Search among crystals of space group P-4m2 for a given elastic constant C11

Target: an elastic constant C11 of 64.15 GPa, within 0.40 GPa. Candidates: 9 crystals of space group P-4m2. Method: CHGNet 0.3.0 in the chgnet package, one candidate at a time.

The table lists the volume per atom of each candidate from earlier calculations.

| candidate | volume per atom (Å³) |
|---|---|
| MgHgSe2 | 28.97 |
| Cd2SeS | 27.96 |
| GaAlAs2 | 23.71 |
| Hg2SeS | 28.66 |
| HgCdSe2 | 30.33 |
| Zn2SeS | 21.79 |
| GaAlSb2 | 29.82 |
| GaAlP2 | 20.90 |
| Mg2SeS | 25.11 |

The choice follows a trend seen in earlier results for crystals of space group P-4m2. When the volume per atom is larger, the elastic constant C11 is mostly lower.

1. We start with Mg2SeS. It gives 61.55 GPa.
2. This falls short. The next candidate, GaAlAs2, has a smaller volume per atom of 23.71 Å³. Its result is 63.94 GPa.

This is the crystal the search looked for.